## Which of the crystals of space group P-3m1 has the band gap we want?

Among 10 crystals of space group P-3m1, the aim is one with a band gap of 4.48 eV, give or take 0.20 eV. The band gap is calculated with PBEsol+D3(BJ) in GPAW for one candidate after another.

Previous calculations supply the mean nearest-neighbour distance for all of the candidates, collected here.

| candidate | mean nearest-neighbour distance (Å) |
|---|---|
| BaMg2Sb2 | 2.96 |
| MgH2O2 | 1.20 |
| SrAl2GaSi | 2.65 |
| Li6NCl3 | 2.23 |
| Mg3P2 | 2.55 |
| CaMg2Bi2 | 2.94 |
| CaMg2As2 | 2.69 |
| Al3Cu2 | 2.43 |
| BaSr2Hg3 | 3.34 |
| La2O3 | 2.41 |

A useful pattern holds for crystals of space group P-3m1 in earlier results: a larger mean nearest-neighbour distance mostly comes with a smaller band gap. The first candidate is SrAl2GaSi, and its band gap comes out as 0.00 eV. Since the value is below the target, MgH2O2 follows, its mean nearest-neighbour distance of 1.20 Å being smaller. It returns 4.59 eV. That matches the target of 4.48 eV, so this crystal is the one sought.